**Adjusting biaxial strain in the (0001) plane to obtain a given mean nearest-neighbour distance for ZrHfSe2S2 (P3m1)**

For ZrHfSe2S2 (P3m1), we seek the biaxial strain in the (0001) plane that brings the mean nearest-neighbour distance to 2.6065 Å, allowing a deviation of 0.0010 Å. The values come from VASP 6.6.1 calculations with PBE+D3(BJ). Calculations are available at -1.2, 0, +1.2 and +2.4 % and at no other settings.

At 0 %, the starting point, the result is 2.5885 Å.
It is known that stretching a crystal usually moves its atoms apart. Given a value that is too low, the search turns to +1.2 %, where the result is 2.5973 Å.
A straight line through the last two runs reaches the target at about +2.5 %. The nearest available setting is +2.4 %, which gives 2.6067 Å.
With this result inside the tolerance, the search stops here, having taken three runs.